Finding a crystal with a wanted volume per atom among crystals of three elements

The question was which of 11 crystals of three elements has a volume per atom of 24.515 Å³, within 0.700 Å³. The volume per atom had to be calculated with LDA in CP2K for one candidate at a time.

The table below lists the mean atomic mass of each candidate, which was known beforehand:

| candidate | mean atomic mass (u) |
|---|---|
| Ca5SeS4 (C2/m) | 40.76 |
| ZnSiN2 (R-3m) | 30.37 |
| SiGe5N8 (Pm) | 35.95 |
| SiGe5Sn2 (P3m1) | 78.58 |
| MnFe3N (Pm-3m) | 47.30 |
| Ca2AsI (R-3m) | 70.49 |
| Si2CO6 (C2) | 18.24 |
| AlAgO2 (P4/mmm) | 41.71 |
| Ni6Sn2B (P-62m) | 66.71 |
| Ti2GaC (P6_3/mmc) | 44.37 |
| BiSbSe3 (Cc) | 113.53 |

To choose the next candidate, I relied on earlier results for crystals of three elements: those with a higher mean atomic mass mostly show a larger volume per atom.

Starting with SiGe5N8, I obtained a volume per atom of 11.603 Å³. That is too low, so I took a crystal with a higher mean atomic mass next: SiGe5Sn2, with a mean atomic mass of 78.58 u. It gave 24.224 Å³. The search can stop here, as this crystal matches the target value, 24.515 Å³.